Searching among crystals that contain titanium for a prescribed density of states near the Fermi level

To identify which of 14 crystals that contain titanium reaches a density of states near the Fermi level of 0.74 states/eV per atom within 0.03 states/eV per atom, the density of states near the Fermi level is calculated candidate by candidate with r2SCAN as implemented in GPAW. The following table lists the candidates together with their mean nearest-neighbour distance, taken from earlier calculations.

| candidate | structure | mean nearest-neighbour distance (Å) |
|---|---|---|
| TiVSi2 | R-3m | 2.47 |
| TiH | P4_2/mmc | 1.86 |
| Ti3WSi4 | Pm | 2.46 |
| TiNbWC3 | P3m1 | 2.18 |
| TiAlMo | half-Heusler | 2.64 |
| Ti2AlCu | P4/mmm | 2.73 |
| TiTa3Mo4 | Cmm2 | 2.71 |
| TiVGe2 | R-3m | 2.52 |
| TiTaCu6 | Pmm2 | 2.53 |
| Ti3WSi4 | Pmm2 | 2.62 |
| Ti2TaAl6 | C222 | 2.71 |
| HfTiCN | R3m | 2.21 |
| HfTiC | R3m | 2.17 |
| TiIr3Ru3Mo | P4mm | 2.69 |

Earlier results for crystals that contain titanium show that those with a larger mean nearest-neighbour distance mostly have a higher density of states near the Fermi level. This trend was used to guide the choice of candidates.

The first crystal examined is Ti2TaAl6, and its density of states near the Fermi level is 0.99 states/eV per atom. To lower the result, a crystal with a smaller mean nearest-neighbour distance is selected: TiVGe2 (2.52 Å). Its calculation yields 0.76 states/eV per atom. The target of 0.74 states/eV per atom is reached within the tolerance, and the search was completed after two runs with this crystal.